Finding the strain along [001] under uniaxial stress that gives FeS2 (Pnnm) a target band gap

The task is to find the strain along [001] under uniaxial stress at which FeS2 (Pnnm) has a band gap of 0.905 eV, within 0.004 eV. Calculations with LDA in SIESTA 5.4.2 provide the answer. Only the settings -1.5, 0, +1.5 and +3 % are available for runs.

You start at −1.5 % and obtain 0.783 eV. The first value is too low, and the setting behind it already lies at the edge of the range. The remaining candidates all lie on one side, and 0 % comes next. It yields 0.861 eV. Drawing a straight line through the last two results puts the target near +0.8 %. The run at +1.5 %, the nearest setting, gives 0.898 eV. The result approaches the target without reaching it, so +3 % comes next and gives 0.907 eV. This lies within the tolerance, so the search stops. The interpolated setting for exactly 0.905 eV is about +2.67 %.